Using the unnamed code with PBEsol, we searched for the thickness of a film with (11-20) faces that brought the work function of Re3N (P-6m2) to 4.821 eV, within a tolerance of 0.006 eV. Only the settings 4.2, 5.6, 7 and 8.4 Å were available for the calculations.

We started at 4.2 Å and obtained 4.607 eV. Since the opening run at an outermost setting fell short of the target, the search continued on the one remaining side, with 5.6 Å, which yielded 4.703 eV. The last step went in the right direction but not far enough, so the next run was made further on, at 8.4 Å. It gave 4.839 eV. The results at 5.6 Å and 8.4 Å bracketed the target. A run at 7 Å, within this interval, gave 4.823 eV. The result was accordingly accepted as matching the target of 4.821 eV, and the search was stopped.